# Finding a chosen minimum optical phonon frequency in one of the crystals that contain cadmium

Which of 9 crystals that contain cadmium has a minimum optical phonon frequency of 69 cm⁻¹, within 2 cm⁻¹? The minimum optical phonon frequency is calculated for one candidate at a time, with PBEsol in the unnamed plane-wave code. Known bulk moduli from earlier calculations, listed by candidate:

```
candidate	bulk modulus (GPa)
CdPb2SeS2 (P-3m1)	64.5
SrCd2F6 (P-3m1)	93.5
AlInCdO4 (R3m)	161.3
Cd3Hg2Te5 (R3m)	41.6
CdAg5Sn2 (Pmm2)	90.0
ZnCdHgTe3 (Imm2)	44.2
Mg2Zn2CdSe5 (Imm2)	54.6
NaCdP (P6_3mc)	32.5
Cd2Hg2Te3Se (P3m1)	42.9
```

Known trend for crystals that contain cadmium: bulk modulus and minimum optical phonon frequency mostly rise together. The choice of candidates follows this.

Candidate 1 is Mg2Zn2CdSe5. The calculated minimum optical phonon frequency is 39 cm⁻¹.

That is too low. Next comes a crystal with a higher bulk modulus: SrCd2F6, at 93.5 GPa. It gives 70 cm⁻¹.

This crystal fits. The search is complete after two runs.